The search covers 11 point defects in crystals that contain aluminium and looks for a maximum gap near the Fermi level of 2.478 eV within 0.080 eV. Each candidate is calculated in turn with PBEsol in CP2K.

The table lists the distance to the site's neighbours for each candidate, taken from earlier calculations.

| candidate | crystal structure | defect | mean distance to neighbours (Å) |
|---|---|---|---|
| GaAl3N4 | P3m1 | Ge-doped, cell of 32 atoms | 1.9771 |
| Al2GaAs3 | P3m1 | Te-doped, cell of 24 atoms | 2.7001 |
| AlIn3P4 | P-43m | Hg-doped, cell of 32 atoms | 2.5360 |
| AlCuSe2 | I-42d | 10% Ag | 2.5830 |
| Al4Sb3P | Cm | 16.7% Te | 2.7579 |
| AlIn2AsP2 | P3m1 | Te-doped, cell of 24 atoms | 2.8442 |
| AlAgS2 | P3m1 | 25% Se | 2.4918 |
| Al3Ga3PN5 | P1 | 20% S | 2.3694 |
| AlN | wurtzite | 25% C | 2.0068 |
| Al2AsP | P-4m2 | Te-doped, cell of 32 atoms | 2.7048 |
| AlInAsP | Pmm2 | Zn-doped, cell of 24 atoms | 2.4023 |

In earlier results on point defects in crystals that contain aluminium, distances to the site's neighbours and maximum gaps near the Fermi level mostly move in opposite directions, a larger distance to the site's neighbours going with a smaller maximum gap near the Fermi level. The search relies on this.

1. The search starts with AlAgS2 with 25% Se, whose maximum gap near the Fermi level comes out as 1.031 eV.
2. Since the value is too low, the next candidate is Ge-doped GaAl3N4, whose distance to the site's neighbours is smaller (1.9771 Å). Result: 2.867 eV.
3. From a straight line through the last two runs, the target lies near a distance to the site's neighbours of 2.0862 Å. AlN with 25% C (2.0068 Å) is nearest among the rest and gives 2.466 eV.

This crystal is the one sought, and the search ends.